We look for the share of Cl replaced by I that brings the mean nearest-neighbour distance of NaCl (rock salt) to 2.80 Å (tolerance 0.02 Å), calculating with PBEsol in Quantum ESPRESSO. The choice is limited to 0, 25, 50, 75 and 100 %. Settings in between can't be run.

Run one is at 25 % and yields 2.94 Å.

The value is above the target. To see which way the setting acts, we try 50 % and get 3.03 Å.

That step went the wrong way, so the next run is on the other side, at 0 %. It gives 2.81 Å.

That is within the tolerance, so the search stops here.